Here's the question. We have 15 crystals that contain aluminium. Which one has a maximum zone-centre phonon frequency without LO shift of 309.9 cm⁻¹, within 20.0 cm⁻¹? We calculate the maximum zone-centre phonon frequency without LO shift with SevenNet-0 in SevenNet, one candidate at a time. We already know the mean nearest-neighbour distance of each candidate from earlier calculations. Here they are.

| candidate | mean nearest-neighbour distance (Å) |
|---|---|
| AlGa3InSb5 (Imm2) | 2.72 |
| Al2RuBiO6 (R3) | 1.95 |
| Al2CuAg (P-6m2) | 2.63 |
| EuAlGa3 (I4mm) | 2.71 |
| ScAlO3 (R3c) | 1.93 |
| CaLuAl4Ge4 (P2/m) | 2.63 |
| Al2Ru (CdI2 type) | 2.61 |
| Al2Se2S (Cm) | 2.34 |
| LaYAl2O6 (Imm2) | 2.00 |
| YAl3 (Fm-3m) | 2.92 |
| Li5Al4 (P-3m1) | 2.74 |
| Al2CO (P-6m2) | 2.01 |
| AlInO3 (Cc) | 1.84 |
| BaAl2Pb3Bi2O12 (I4mm) | 2.15 |
| SrAl2SnO6 (R32) | 1.98 |

In crystals that contain aluminium, earlier results link the two the other way round. A larger mean nearest-neighbour distance mostly means a lower maximum zone-centre phonon frequency without LO shift. We let that steer the choice. The first run is YAl3, and it gives 266.6 cm⁻¹. Below target. Next is Li5Al4, whose mean nearest-neighbour distance is smaller, at 2.74 Å. We get 321.4 cm⁻¹. So this is the crystal we were looking for.